The target is a minimum direct gap of 1.00 eV, within 0.04 eV, among 9 crystals of space group Amm2 that contain arsenic. Calculations with PBE in CP2K were done for one candidate at a time. The mean atomic mass of each candidate is already known and is listed in the table below.

```
candidate	mean atomic mass (u)
NbPb2AsO6	67.8
Al3InAs4	61.9
AlGa3As2P2	56.0
Al4AsP3	34.5
Al4As3P	45.5
GaAl3As4	56.3
Ta2NbAsO10	49.3
GaIn3AsP3	72.8
AlGa3AsP3	50.5
```

Earlier results for crystals of space group Amm2 that contain arsenic show that those with a higher mean atomic mass mostly have a smaller minimum direct gap, and this was used to guide the choice of candidates.

The search started with Al4AsP3, giving a minimum direct gap of 1.53 eV. Since the result is too high, I moved to Al4As3P, whose mean atomic mass is higher at 45.5 u, and this gives 1.57 eV. This is further from the target than before, despite the mean atomic mass of Al4As3P, so the mean atomic mass alone cannot guide the search. I carried on nonetheless. Since the result is too high, I moved to GaAl3As4, whose mean atomic mass is higher at 56.3 u, and this gives 0.98 eV. As this falls within the tolerance, this crystal is the one sought, and no further crystals were examined.